Band gap of ZrO2 (I4_1/amd) as a function of strain along [001] under uniaxial stress

For ZrO2 (I4_1/amd), the band gap depends on strain along [001] under uniaxial stress. Which value gives 3.89 eV, within 0.01 eV? PBEsol calculations in VASP decide. Only a limited set of settings is available. It consists of -2.25, -1.5, -0.75 and 0 %.

Run one is at -1.5 %. It yields 3.82 eV.
That is too low. One run does not show which way to go. So a second run follows at -2.25 %. It gives 3.77 eV.
Next comes a linear estimate. The last two runs point to about -0.45 %. At -0.75 %, the closest setting, the result is 3.85 eV.
The linear estimate from the last two runs is 0.00 %. Nearest to that is 0 %, which gives 3.89 eV.
Close enough. The target of 3.89 eV is reached, and the search ends after four runs.